Setting the strain normal to the plane of Si5Ge2C3 (I-4m2) by means of biaxial strain in the (001) plane

The target is a strain normal to the plane of -0.84 % for Si5Ge2C3 (I-4m2), with a tolerance of 0.20 %. The setting varied is the biaxial strain in the (001) plane. Each run uses PBEsol in VASP. Calculations are available only at -1.6, -0.8, +0.8 and +1.6 %.

At +1.6 %, the first run gives -1.62 %. A result that is too low calls for a change of setting. The change is chosen because a crystal that is stretched in a plane usually gets thinner across it. -0.8 % is taken next. It yields 0.71 %. A straight line through the last two runs reaches the target at about +0.80 %. The nearest available setting is +0.8 %. It gives -0.74 %. The result matches the target of -0.84 % within the tolerance. No further run is needed.

Below, each run appears as one row. The rows follow the order in which the runs were made.

```json
[
  {"strain (%)": 1.6, "normal strain (%)": -1.62},
  {"strain (%)": -0.8, "normal strain (%)": 0.71},
  {"strain (%)": 0.8, "normal strain (%)": -0.74}
]
```